Crystals that contain scandium screened for effective electron mass

We look for an effective electron mass of 0.51 mₑ, within 0.07 mₑ, among 9 crystals that contain scandium. Each candidate gets its own PBE calculation in SIESTA 5.4.2. All structures come from an earlier relaxation with r2SCAN. Below are the candidates with their band gap, taken from earlier calculations.

```
candidate,band gap (eV)
Sc6Al3InN10 (Amm2),0.35
ScInSi2O7 (C2),3.62
ScTaO4 (Cmc2_1),3.56
ScTaO4 (I4_1/a),3.77
Sc2Al2InN5 (C2/m),1.41
Mg2ScNbO6 (P4/mmm),0.98
Sc2AlInSi4O14 (C2),3.92
LaScO3 (cubic perovskite),2.83
ScAlO3 (R3c),4.67
```

Among crystals that contain scandium, those with a larger band gap mostly have a larger effective electron mass. We use this trend to choose the next candidate. We start with Mg2ScNbO6, which gives 0.30 mₑ. Below target. We move to a larger band gap and calculate LaScO3, at 2.83 eV. This gives 0.75 mₑ. By a linear estimate, the target corresponds to a band gap of about 1.84 eV. Among those left, Sc2Al2InN5 (1.41 eV) is closest. The calculation gives 0.46 mₑ. Its result meets the target of 0.51 mₑ. This crystal is the answer.